Search over share of Al replaced by Sc for a wanted mean nearest-neighbour distance of AlN (zinc blende)

Runs with r2SCAN0 in VASP were made to find the share of Al replaced by Sc at which AlN (zinc blende) had a mean nearest-neighbour distance of 1.882 Å, within 0.010 Å. Runs were possible only at the following settings: 0, 25, 50, 75 and 100 %.

A first calculation was made at 25 %. The result was 1.925 Å.

The result was too high. With only one point, the direction was unknown, so 50 % was tried next, and it gave 1.962 Å.

Since the last change went in the wrong direction, the next run was placed at 0 % instead. It gave 1.881 Å.

With the result within the tolerance around the target of 1.882 Å, the search was complete after three runs.